# Determining the share of As replaced by P needed for a given lattice parameter b of As2Te3 (C2/m)

Here the aim is to adjust the share of As replaced by P until the lattice parameter b of As2Te3 (C2/m) comes within 0.007 Å of 3.969 Å. Each run is a calculation with r2SCAN+D3(BJ) in the unnamed code. Only the settings 0, 25, 50, 75 and 100 % are available for the calculations.

At 25 %, the calculated value is 4.002 Å.
Because the value is too high and one run gives no sense of direction, we make a second run, at 75 %. This gives 3.940 Å.
A linear estimate from the last two runs places the target near 52 %. The closest setting we can use is 50 %, and there the result is 3.966 Å.
With this result the target is met within the tolerance. In total the search required three runs.